The mean nearest-neighbour distance of Si3Ge9Sn4 (Cm) should come to 2.4858 Å, give or take 0.0010 Å. We vary the biaxial strain in the (100) plane and compute the mean nearest-neighbour distance with GFN1-xTB in tblite 0.8.0. We can only run the calculations at -3, -2, -1 and 0 %.

The first run, at -2 %, gives 2.4760 Å. Because stretching a crystal usually moves its atoms apart, a result that is too low calls for a move toward -1 %. That run gives 2.4855 Å. This is within the tolerance, so the search ends.